# Target mean nearest-neighbour distance of HfTiN2 (Pmmn): determination of the required shear strain between [010] and [001]

At which shear strain between [010] and [001] does the mean nearest-neighbour distance of HfTiN2 (Pmmn) come to 2.1833 Å, within 0.0020 Å? This is answered by PBE calculations carried out in VASP 6.6.1. The settings available for runs are limited to 0, +1.2, +2.4 and +3.6 %.

Starting at +3.6 %, the result is 2.1538 Å. The opening run at the outermost setting gave too low a value. The search was accordingly continued on the only side left, with +1.2 %, for which 2.1762 Å was obtained.

A straight line through the last two runs reaches the target at about +0.4 %. The nearest available setting is 0 %, which gives 2.1845 Å. With this, 2.1833 Å is matched within the tolerance after three runs, and the search is closed.